Which share of Ge replaced by Si gives Ge3N4 (I-43d) the wanted longitudinal speed of sound

The question is at which share of Ge replaced by Si the longitudinal speed of sound of Ge3N4 (I-43d) reaches 10.9 km/s, within 0.2 km/s. I answered it with r2SCAN calculations in the unnamed plane-wave code. The setup allows runs at 0, 16.7, 50, 83.3 and 100 % and at no other settings.

The first run, at 50 %, gives 9.5 km/s. This is below the target, and the direction is not yet known. A second run at 0 % gives 7.9 km/s. A linear estimate through the last two runs gives about 94 %. 100 % is the nearest setting there, with 11.9 km/s. From a straight line through the last two points, the target falls at about 75 %. At 83.3 %, the nearest setting, the result is 10.9 km/s. This meets the target of 10.9 km/s within the tolerance, and the search stops after four runs.